**Which of the crystals of four elements reaches a wanted mean nearest-neighbour distance**

I look among 10 crystals of four elements for one with a mean nearest-neighbour distance of 2.41 Å within 0.04 Å, calculating each candidate in turn with PET-OMat-S in UPET.

The mean atomic mass of each candidate is already known and is listed below.

```
candidate            mean atomic mass (u)
SnPbTeSe (P4/mmm)                     133
NaLiNi2O4 (C2/m)                       26
Na2AsH2Cl (Pm)                         26
TiNbAl2Cu4 (P4/mmm)                    56
Al2GaInP4 (Pm)                         45
Li2TaNbO6 (R3)                         38
CsRbSn2Cl6 (P4/mmm)                    67
InNiAgPd (P3m1)                        97
MgZnPb2Te4 (Cm)                       127
TiTaMo2Si4 (Pmm2)                      67
```

My choice was guided by earlier results for crystals of four elements. In these, a higher mean atomic mass mostly comes with a larger mean nearest-neighbour distance.

1. My first calculation is for Na2AsH2Cl and gives 2.16 Å.
2. The result is too low. I move to a higher mean atomic mass and try Al2GaInP4 (45 u), which gives 2.40 Å.

This is the crystal I was looking for.